Task: find which of 10 crystals of space group C2/c has a formation energy of −2.14 eV/atom, within 0.07 eV/atom. The formation energy is calculated for one candidate at a time, with PBEsol in VASP 6.6.1.

Volume per atom for each candidate, known from earlier calculations:

| candidate | volume per atom (Å³) |
|---|---|
| HfPt2SnS8 | 20.99 |
| Ba2CdO3 | 18.77 |
| LaScO3 | 13.12 |
| YGa2N3 | 11.26 |
| RbSbO2 | 20.72 |
| Zr2HfO | 17.18 |
| ScCuW2O8 | 11.28 |
| Hg2P3Cl | 21.65 |
| AlCuSi2O6 | 13.77 |
| TaAsO5 | 13.84 |

Guide for the choice: among crystals of space group C2/c, a larger volume per atom has mostly come with a higher formation energy in earlier results.

The first run is on AlCuSi2O6. It gives −2.51 eV/atom.

Too low. Next is a crystal with a larger volume per atom: TaAsO5, at 13.84 Å³. It gives −2.08 eV/atom.

This is the crystal that was looked for. The search ends after two runs.